### Finding the biaxial strain in the (0001) plane that gives Ti (hcp) its desired volume per atom

The aim here is to find the biaxial strain in the (0001) plane at which Ti (hcp) attains a volume per atom of 17.13 Å³, to within 0.02 Å³. The answer comes from calculations with MACE-MPA-0, run in MACE. Calculations are available only at the following settings: -1, -0.5, 0, +0.5 and +1 %.

The search begins at 0 %, where the result is 17.28 Å³. It is well established that stretching a crystal usually gives it more volume. As the current result was too high, the setting -0.5 % was the sensible next choice, and it returned 17.18 Å³. The change was in the right sense but too small, and the search proceeds further, to -1 %, where the result is 17.09 Å³. No setting met the target. The results at -1 % and -0.5 %, which are neighbouring settings, bracket 17.13 Å³, yet neither lies within the tolerance. The closer of the two is -1 %, at 17.09 Å³, and a straight-line interpolation between them reaches the target near -0.78 %.

For reference, all of the runs discussed so far are collected in the following table, in the sequence in which they were made.

\begin{tabular}{lr}
\hline
strain (\%) & volume per atom (Å³) \\
\hline
0 & 17.28 \\
-0.5 & 17.18 \\
-1 & 17.09 \\
\hline
\end{tabular}